# Identifying which of the zinc-doped crystals meets a set substitution energy

Calculations with r2SCAN+rVV10 in the unnamed plane-wave code were run on one candidate at a time to find which of 10 zinc-doped crystals had a substitution energy of 5.62 eV, within 0.20 eV. Earlier calculations had already given distance to the site's neighbours for every candidate. These values are listed below.

| candidate | crystal structure | defect | mean distance to neighbours (Å) |
|---|---|---|---|
| Li5Al4 | C2/m | Zn-doped, cell of 72 atoms | 2.892 |
| Ti2Al2NiCu2Ir | P-4m2 | Zn-doped, cell of 32 atoms | 2.592 |
| NiCuPd4Sn2 | Pmmm | Zn-doped, cell of 32 atoms | 2.747 |
| AlAgO2 | Pna2_1 | Zn-doped, cell of 32 atoms | 1.935 |
| NiIr2RuSi8 | Cmmm | Zn-doped, cell of 24 atoms | 2.505 |
| CuInS2 | P-4m2 | Zn-doped, cell of 32 atoms | 2.336 |
| CaF2 | fluorite | Zn-doped, cell of 24 atoms | 2.266 |
| Ga6P5N | Cm | Zn-doped, cell of 36 atoms | 2.135 |
| GaInSb2 | P3m1 | Zn-doped, cell of 36 atoms | 2.609 |
| GeSe | Pnma | Zn-doped, cell of 32 atoms | 2.374 |

Among zinc-doped crystals, a larger distance to the site's neighbours had mostly gone with a lower substitution energy in earlier results, and the choice was guided by this. Zn-doped GaInSb2 was calculated first and gave 0.29 eV. The result was below the target, so the next candidate had a smaller distance to the site's neighbours. This was Zn-doped AlAgO2 (1.935 Å), which gave 6.02 eV. Being too high, the value called for a crystal with a larger distance to the site's neighbours. Zn-doped CaF2, at 2.266 Å, was chosen and gave 5.64 eV. This crystal was within the tolerance of the target, and the search ended after three runs.